On the biaxial strain in the (10-10) plane required for a given minimum direct gap in AlGa2N3 (P3m1)

Using SIESTA 5.4.2 and WC, a series of runs was performed on AlGa2N3 (P3m1) to locate the biaxial strain in the (10-10) plane at which its minimum direct gap equals 2.17 eV within 0.02 eV. The geometries were taken from an earlier relaxation performed with PBEsol. The setting may take the values -1.6, -0.8, 0, +0.8 and +1.6 % and no others.

At -0.8 %, the initial calculation yields 2.50 eV. This is above the target. Since a single run does not show which direction to take, a second run is made at 0 %, giving 2.44 eV.

Continuing beyond the last setting to +0.8 % gives 2.30 eV, as the previous step had not gone far enough. A straight line through the last two runs reaches the target at about +1.54 %. The nearest available setting, +1.6 %, gives 2.16 eV. The search ends at +1.6 %, where the value of 2.16 eV meets the target. In total, four runs were needed.